### Finding the strain along [110] under uniaxial stress that gives VAl3 (I4/mmm) a desired volume per atom

Here the question is at which strain along [110] under uniaxial stress the volume per atom of VAl3 (I4/mmm) comes to 14.74 Å³ (within 0.03 Å³). Calculations with PBEsol in the unnamed plane-wave code provide the answer. Runs are available at 0, +1.5, +3 and +4.5 % and at no other settings.

At +4.5 %, the starting point, the result is 14.90 Å³. The value so far is too high. Since stretching a crystal usually gives it more volume, the next run moved to +1.5 %, which gave 14.57 Å³. The linear estimate based on the last two runs is about +3.0 %. Running at +3 %, the nearest setting on offer, gives 14.74 Å³. The result falls within the tolerance, so this setting is the one we keep.